Screening crystals that contain tungsten for a target density of states near the Fermi level

We search 15 crystals that contain tungsten for one with a density of states near the Fermi level of 1.03 states/eV per atom. A deviation of up to 0.04 states/eV per atom is accepted. Each candidate is calculated in turn with PBEsol in CP2K. The structures used here were not relaxed with the same method. Their relaxation had been done with PBE. Before the search, the mean atomic mass is known for all candidates. Here are the values.

```
candidate  structure  mean atomic mass (u)
TiW2            Fmmm                 138.5
Au7W           Im-3m                 195.3
VWCN            Pmm2                  65.2
HfWN            Cmmm                 125.4
NbWSi2Ge2       Amm2                  79.7
HfWN2         P4/mmm                  97.6
ZrWN2         P4/mmm                  75.8
WAs2            C2/m                 111.2
W3Si4Ge2        C2/m                  89.9
CuW           P4/mmm                 123.7
TiWC            P3m1                  81.2
WMoN2           P3m1                  77.0
TiWO4           Cmmm                  49.3
WMoSi4          C2/m                  65.4
WSiGe           Cmmm                  94.9
```

Earlier results for crystals that contain tungsten show a pattern. Those with a higher mean atomic mass mostly have a higher density of states near the Fermi level. This guides our choice among them.

The search begins with HfWN2, which gives 0.53 states/eV per atom. The value is too low. We therefore choose a crystal with a higher mean atomic mass. That crystal is TiW2, with 138.5 u. It gives 1.01 states/eV per atom. This crystal meets the target within the tolerance. No further candidates are needed.